Among 14 crystals of space group Pnma, we look for a band gap on the k-point mesh of 2.97 eV, within 0.10 eV. The band gap on the k-point mesh of each candidate is calculated in turn, with PBE+U in VASP 6.6.1. Zero stands for any gap under 0.1 eV.

The table below lists the volume per atom of each candidate, taken from earlier calculations.

| candidate | volume per atom (Å³) |
|---|---|
| PrEuCuS3 | 22.03 |
| LiEuIr | 20.56 |
| EuPt2Ge | 19.93 |
| EuPdSn | 24.72 |
| KLi2CrO3 | 12.70 |
| Lu2CoO4 | 13.88 |
| LiCoPO4 | 10.16 |
| RbCrAgO3 | 15.88 |
| NdEuCuS3 | 21.79 |
| MnPbCO4 | 14.49 |
| EuTlPd | 25.69 |
| CaMnO3 | 10.83 |
| ErVO3 | 11.46 |
| NaNiF3 | 11.77 |

Earlier results for crystals of space group Pnma show that those with a larger volume per atom mostly have a smaller band gap on the k-point mesh. We use this to guide the choice.

For KLi2CrO3, our first candidate, the calculation gives 0.74 eV. The result is below the target, so the next candidate should have a smaller volume per atom. We take LiCoPO4, whose volume per atom is 10.16 Å³, and get 3.01 eV. That is within the tolerance, so this crystal is the one we wanted.